Control of density in ZrGeO4 (I4_1/a) by biaxial strain in the (100) plane

Problem: determine the biaxial strain in the (100) plane that gives ZrGeO4 (I4_1/a) a density of 6.13 g/cm³ ± 0.01 g/cm³. Method: PET-OMAD-S, as run in UPET. The admissible settings are -1.6, -0.8, 0, +0.8 and +1.6 %, and no values between them are computed.

The first run, at 0 %, gives 6.07 g/cm³.

So far the value is too low. It is known that stretching a crystal usually lowers its density. The search therefore moves to −0.8 %, with the result 6.13 g/cm³. This is within the tolerance, so the search ends.